The biaxial strain in the (0001) plane at which W4Se3S5 (P3m1) reaches a chosen density

The question is which biaxial strain in the (0001) plane gives W4Se3S5 (P3m1) a density of 9.180 g/cm³, to within 0.020 g/cm³, and it is answered by GFN1-xTB calculations in tblite. Here the available settings are -3, -2, -1 and 0 %, and results exist for no others.

We begin at 0 % and obtain 8.871 g/cm³. The result up to now is too low. It is known that stretching a crystal usually lowers its density, so the setting should be changed in that sense, and we therefore try -1 %, obtaining 9.022 g/cm³.

A straight line through the last two runs reaches the target at about -2.0 %. The nearest available setting is -2 %, which gives 9.178 g/cm³. This is within the tolerance, so the search ends here after three runs.